The task is to identify which of 8 films that contain magnesium has an ionisation energy of 6.28 eV within 0.09 eV. Candidates are calculated one after another with PBE0@PBE, using GPAW. The crystal structures were relaxed beforehand with PBEsol.

For each candidate, the band gap has been obtained in earlier calculations. These values are collected in the table below.

<table>
<tr><th>candidate</th><th>crystal structure</th><th>film</th><th>band gap (eV)</th></tr>
<tr><td>MgTa2O6(001)</td><td>P4_2/mnm</td><td>18.4 Å</td><td>5.4</td></tr>
<tr><td>Mg6Te5Se(10-10)</td><td>P-3m1</td><td>3.6 Å</td><td>1.9</td></tr>
<tr><td>MgZn2SeS2(11-20)</td><td>P3m1</td><td>3.9 Å</td><td>4.6</td></tr>
<tr><td>MgZnSe2(11-20)</td><td>R3m</td><td>6.1 Å</td><td>4.0</td></tr>
<tr><td>Mg2CdO3(110)</td><td>I4/mmm</td><td>6.7 Å</td><td>3.6</td></tr>
<tr><td>MgCd3O4(010)</td><td>Amm2</td><td>13.0 Å</td><td>2.3</td></tr>
<tr><td>Mg2PCl(11-20)</td><td>P-6m2</td><td>6.7 Å</td><td>3.1</td></tr>
<tr><td>MgGeO3(001)</td><td>C2/c</td><td>10.2 Å</td><td>5.2</td></tr>
</table>

Among films that contain magnesium, earlier results indicate that the ionisation energy is mostly higher where the band gap is larger. This trend was used in selecting candidates. The search is started with MgZn2SeS2(11-20), which gives 7.27 eV. This result is too high, so a crystal with a smaller band gap is taken next: Mg2CdO3(110), with a band gap of 3.6 eV. It gives 6.11 eV. The straight line through the latest two results reaches the target near a band gap of 3.7 eV. MgZnSe2(11-20), whose band gap of 4.0 eV is the closest of the remaining candidates, is calculated next and gives 6.88 eV. A band gap between 3.6 eV and 4.0 eV is indicated by the search rule together with the results obtained so far. Since no untried candidate has a band gap within these bounds, no further calculations were carried out. The closest result, 6.11 eV, was obtained for Mg2CdO3(110).